I searched for the biaxial strain in the (001) plane at which the mean nearest-neighbour distance of SrPb3 (Cu3Au type) comes to 3.5316 Å, with a tolerance of 0.0050 Å, running SevenNet-0 in SevenNet. The only settings I can do runs at are -3, -2, -1 and 0 %.

I started at 0 % and got 3.5642 Å. At this point the value is too high. Since stretching a crystal usually moves its atoms apart, I moved to −1 %, which gave 3.5286 Å. This is close enough to 3.5316 Å, so no further runs were needed.